For Zn2Si (antifluorite), the question was at which biaxial strain in the (001) plane its strain normal to the plane would equal 0.927 %, within 0.200 %. It was answered with HSE06 calculations run in the unnamed plane-wave code. The settings open to the runs were limited to -2, -1, +1 and +2 %.

The first calculation was done at +1 % and gave -0.943 %. The last value was too low. The next setting, -1 %, was taken from the side indicated by the fact that a crystal that is stretched in a plane usually gets thinner across it, and the run gave 0.930 %. This met the target within the tolerance. In all, two runs were made.